A search over crystals of three elements for a set maximum zone-centre phonon frequency without LO shift

The task is to find, among 12 crystals of three elements, a crystal whose maximum zone-centre phonon frequency without LO shift is 401.8 cm⁻¹. A deviation of 30.0 cm⁻¹ is allowed. The calculations use PBEsol in VASP, one crystal after another.

We already know the bulk modulus of every candidate from earlier calculations. The values are as follows.

| candidate | structure | bulk modulus (GPa) |
|---|---|---|
| CdPb2Se3 | P-3m1 | 59.4 |
| CoNiPt | I4mm | 245.8 |
| ZrSi5N8 | F-43m | 269.4 |
| InB2N3 | P3m1 | 229.9 |
| RuSO | Pmn2_1 | 219.2 |
| InAgS2 | I-42d | 63.0 |
| LiAgS | Cmcm | 23.2 |
| TiAg4S4 | I-42m | 57.3 |
| SrHfN2 | R-3m | 170.3 |
| HfTaC2 | R-3m | 301.1 |
| NaLiCl2 | P4/mmm | 30.0 |
| Li2SiO3 | Cmc2_1 | 79.4 |

To choose, we look at earlier results for crystals of three elements. There, a higher maximum zone-centre phonon frequency without LO shift mostly goes with a higher bulk modulus.

1. First we calculate RuSO. This gives 580.6 cm⁻¹.
2. Too high. We move to a lower bulk modulus and choose SrHfN2 (170.3 GPa). This gives 604.2 cm⁻¹.
3. For SrHfN2 the value moved the wrong way. The rule of thumb fails here. The bulk modulus alone does not decide the result. We continue. We are too high. A crystal with a lower bulk modulus should help. Li2SiO3 has 79.4 GPa and gives 1013.2 cm⁻¹.
4. The value for Li2SiO3 went away from the target. The bulk modulus is clearly not the only factor. The search continues. We are too high. A crystal with a lower bulk modulus should help. LiAgS has 23.2 GPa and gives 414.9 cm⁻¹.

This is the crystal sought. We found it after four runs.